Here the goal is an electron affinity of 3.484 eV, to within 0.070 eV, among 14 films with (110) faces. I did the calculations one by one with PBE in VASP. Before these calculations, the geometries had already been relaxed with PBEsol.

Here is the band gap for each candidate, taken from earlier calculations:

```json
[
  {"candidate": "CdGeP2(110)", "crystal structure": "I-42d", "film": "4.0 Å", "band gap (eV)": 1.270},
  {"candidate": "Li3Al3Br2F10(110)", "crystal structure": "–", "film": "9 Å, Br at the surface", "band gap (eV)": 4.634},
  {"candidate": "ZnS(110)", "crystal structure": "zinc blende", "film": "3.8 Å", "band gap (eV)": 2.864},
  {"candidate": "AlSb(110)", "crystal structure": "zinc blende", "film": "13.1 Å", "band gap (eV)": 0.619},
  {"candidate": "InCuSe2(110)", "crystal structure": "I-42d", "film": "8.2 Å", "band gap (eV)": 0.702},
  {"candidate": "SiGe(110)", "crystal structure": "zinc blende", "film": "3.9 Å, H-capped", "band gap (eV)": 2.161},
  {"candidate": "Sc2Si2O7(110)", "crystal structure": "C2/m", "film": "5.1 Å", "band gap (eV)": 3.757},
  {"candidate": "GaInP2(110)", "crystal structure": "Pmn2_1", "film": "10.7 Å", "band gap (eV)": 1.219},
  {"candidate": "ScAlGaN3(110)", "crystal structure": "I4mm", "film": "8.6 Å", "band gap (eV)": 1.567},
  {"candidate": "ZnTe(110)", "crystal structure": "zinc blende", "film": "17.2 Å", "band gap (eV)": 1.642},
  {"candidate": "GaCuSe2(110)", "crystal structure": "I-42d", "film": "7.9 Å", "band gap (eV)": 1.125},
  {"candidate": "ScIn2N3(110)", "crystal structure": "–", "film": "11 Å, Sc at the surface", "band gap (eV)": 0.628},
  {"candidate": "Sc3In2N5(110)", "crystal structure": "C2/m", "film": "9.1 Å", "band gap (eV)": 0.738},
  {"candidate": "GaIn2N3(110)", "crystal structure": "–", "film": "11 Å, Ga at the surface", "band gap (eV)": 0.408}
]
```

Earlier results for films with (110) faces suggest that the electron affinity is mostly smaller when the band gap is larger. That guided my choice.

The first run, on AlSb(110), gives 4.198 eV. With the value too high, the next candidate is ZnTe(110), with a larger band gap (1.642 eV). It yields 3.443 eV. This is the one, and the search ends here.